Of 12 gallium-doped crystals, which reaches a maximum gap near the Fermi level of 3.97 eV (tolerance 0.20 eV)? Each candidate is calculated in turn with PBE in VASP.

Known distance to the site's neighbours per candidate, taken from previous calculations:

```
candidate   crystal structure                      defect  mean distance to neighbours (Å)
Li2VAlO4                 P2/m  Ga-doped, cell of 32 atoms                            2.024
Mg2Zn3O5                  R3m  Ga-doped, cell of 30 atoms                            1.920
Si3Sn                      R3  Ga-doped, cell of 24 atoms                            2.501
GeO2                       C2  Ga-doped, cell of 24 atoms                            1.838
Si3Ge2SnN8                 C2  Ga-doped, cell of 28 atoms                            1.928
SiO2                       C2  Ga-doped, cell of 24 atoms                            1.844
Be4TeO7                 F-43m  Ga-doped, cell of 48 atoms                            1.821
Zn3HgSeS3                P3m1  Ga-doped, cell of 32 atoms                            2.492
CaSnF6                    R-3  Ga-doped, cell of 32 atoms                            1.919
MgZn2O3                  Imm2  Ga-doped, cell of 30 atoms                            1.910
Cd2HgS3                  P3m1  Ga-doped, cell of 24 atoms                            2.361
NaYC2O6                    C2  Ga-doped, cell of 30 atoms                            1.805
```

Earlier results for gallium-doped crystals show that a larger distance to the site's neighbours mostly goes with a smaller maximum gap near the Fermi level. This guides the choice of the next candidate.

1. First candidate: Ga-doped Si3Ge2SnN8, with a maximum gap near the Fermi level of 1.87 eV.
2. Being below the target, this result points to a crystal with a smaller distance to the site's neighbours. Ga-doped NaYC2O6, whose distance to the site's neighbours is 1.805 Å, gives 3.96 eV.

This crystal is the one sought. Search complete.